Searching crystals that contain cadmium for a target effective electron mass

Which of 8 crystals that contain cadmium has an effective electron mass of 0.397 mₑ, within 0.009 mₑ? We calculate the effective electron mass one candidate at a time with LDA in Elk. The crystal structures used here had been relaxed beforehand with PBEsol. Earlier calculations give the band gap of each candidate, listed below.

| candidate | structure | band gap (eV) |
|---|---|---|
| CdSe | wurtzite | 0.4 |
| Cd3PbSeS3 | P3m1 | 0.9 |
| CdS | zinc blende | 0.9 |
| CdPbTe2 | P3m1 | 0.6 |
| ZnCd5Se4S2 | P3m1 | 0.4 |
| CsCdI2Br | Fmmm | 1.1 |
| CsCdF3 | cubic perovskite | 3.1 |
| CdS | wurtzite | 0.9 |

Past results for crystals that contain cadmium point the way: a larger band gap has mostly come with a larger effective electron mass, and the choice follows from that.

Our first calculation is for Cd3PbSeS3 and gives 0.247 mₑ. Too low a value calls for a larger band gap. The candidate CsCdI2Br, with 1.1 eV, is calculated next and gives 0.233 mₑ. The result for CsCdI2Br moved away from the target, against the rule of thumb, so the band gap is clearly not all that counts. We carry on with the search. To bring the value up, a candidate with a larger band gap is needed. CsCdF3, whose band gap is 3.1 eV, gives 0.392 mₑ. This crystal meets the requirement, which finishes the search after three runs.